Using PBEsol in Quantum ESPRESSO, I searched for the biaxial strain in the (001) plane at which the calculated in-plane stress of Nb (bcc) equals 1.926 GPa to within 0.400 GPa. Calculations can be carried out only at the following settings: -1.5, -0.75, +0.75 and +1.5 %.

My first run used −0.75 % and gave a value of −2.022 GPa. Given that more stretching needs more tensile stress, and that the value so far was too low, the appropriate next setting was +0.75 %. At this setting I found 1.818 GPa. The result agrees with the target within the tolerance, and the search was complete after two runs.